## Among crystals that contain molybdenum, a crystal with the wanted density of states near the Fermi level

We are looking among 13 crystals that contain molybdenum for one with a density of states near the Fermi level of 0.425 states/eV per atom, to within 0.010 states/eV per atom. Each candidate is calculated separately with MS2 in VASP. Keep in mind that the geometries were taken from a PBEsol relaxation done beforehand. Each candidate's mean atomic mass is known in advance and given below.

```
candidate           mean atomic mass (u)
RhIr2Mo (P3m1)                       146
MnMoSeS (P3m1)                        65
TaWMo3As5 (P3m1)                     103
NbWMo5 (Fmm2)                        108
HfW2MoN4 (P-6m2)                      87
TaWMo3P5 (P3m1)                       81
WMo (Ama2)                           140
NiIr2Mo2Si4 (P3m1)                    83
HfMoN2 (P-6m2)                        76
CrMoN3F3 (Cm)                         31
HfMoCN (R3m)                          75
ZrMoN2 (P-3m1)                        54
Co2NiMo2Si4 (P3m1)                    53
```

For crystals that contain molybdenum, earlier results show a density of states near the Fermi level that is mostly higher where the mean atomic mass is higher. We let this guide which candidate to try.

First up is HfW2MoN4, with a result of 0.386 states/eV per atom. Since we fell short, we look for a higher mean atomic mass. TaWMo3As5, at 103 u, gives 0.428 states/eV per atom. That is within the tolerance, so this is the crystal we were looking for.